I ask which of 14 crystals of four elements has a band gap of 1.17 eV, within 0.08 eV, and calculate the band gap for one candidate at a time with PBEsol in ABINIT 10.8.3.

Each candidate's mean atomic mass is given below. These values are known before the search starts.

| candidate | structure | mean atomic mass (u) |
|---|---|---|
| Cs2GeSnBr6 | P4/mmm | 93.66 |
| Ga4TeSeS2 | Pm | 68.70 |
| Ta3NbRu4Sb4 | P-43m | 127.26 |
| NbPb2AsO6 | Pmm2 | 67.82 |
| AlGaIn2P4 | P-42m | 56.28 |
| Y2ScInN4 | R3m | 49.20 |
| GaAgPtRu | F-43m | 118.44 |
| TiSiPb2O6 | Fm-3m | 58.63 |
| Zn2GaIn3O8 | R-3m | 48.07 |
| SnGeSiC | Pmm2 | 57.86 |
| GaIn4Sb2P3 | Imm2 | 86.54 |
| YAlInN3 | P2_1 | 45.45 |
| Na2IBrO6 | P2_1 | 34.88 |
| TaRuWMo | F-43m | 140.45 |

The choice is guided by a trend seen earlier for crystals of four elements. Where the mean atomic mass is higher, the band gap is mostly smaller. For Na2IBrO6, the first candidate, the result is 3.86 eV. The value exceeds the target. Next comes GaAgPtRu, with a higher mean atomic mass of 118.44 u, and it gives 0.00 eV. Drawing a straight line through the two latest results, I expect the target at a mean atomic mass of roughly 93.11 u. Among those left, Cs2GeSnBr6, at 93.66 u, is nearest, and I obtain 0.00 eV. To bring the value up I take TiSiPb2O6, whose mean atomic mass of 58.63 u is lower. It yields 1.75 eV. The linear estimate through the last two points is a mean atomic mass of 70.24 u. The nearest candidate still open is Ga4TeSeS2, with 68.70 u. The result is 1.15 eV. So this is the crystal the search was meant to find.